Screening crystals of four elements by minimum direct gap

Target: a minimum direct gap of 1.80 eV, within 0.10 eV. The candidates are 9 crystals of four elements. We run MS0 calculations in VASP, one crystal after another. Before these calculations, all structures had been relaxed with HSE06.

We list the mean atomic mass of each candidate, which is already known.

| candidate | structure | mean atomic mass (u) |
|---|---|---|
| Zn2GaAgSe4 | I-42m | 78 |
| Li8ZrSnO8 | Amm2 | 22 |
| K2Ge2Pb2O7 | P-3 | 58 |
| BeAg2SnS4 | I-4 | 59 |
| Cs2NiBrCl5 | I4mm | 65 |
| AlCdAgTe3 | Cm | 105 |
| ScHfTaO6 | P4_2nm | 56 |
| Ga4CdSb4S | R3m | 91 |
| Li8SnPbO8 | Amm2 | 28 |

In earlier results for crystals of four elements, candidates whose mean atomic mass is higher mostly have a minimum direct gap that is smaller. We rely on this when choosing.

The search begins with Cs2NiBrCl5, which gives 1.23 eV.

Below target. The next choice is ScHfTaO6, with a lower mean atomic mass of 56 u. Its result is 3.93 eV.

A straight line through the last two points hits the target near a mean atomic mass of 63 u. The best remaining match is BeAg2SnS4, at 59 u. Its result is 1.42 eV.

The result is below the target. The next candidate should have a lower mean atomic mass. We take K2Ge2Pb2O7, whose mean atomic mass is 58 u, and get 3.55 eV.

Result: no match found. The search rule and the data so far put the mean atomic mass of the wanted crystal between 58 u and 59 u. Every remaining candidate falls outside that range. Closest result: BeAg2SnS4, 1.42 eV.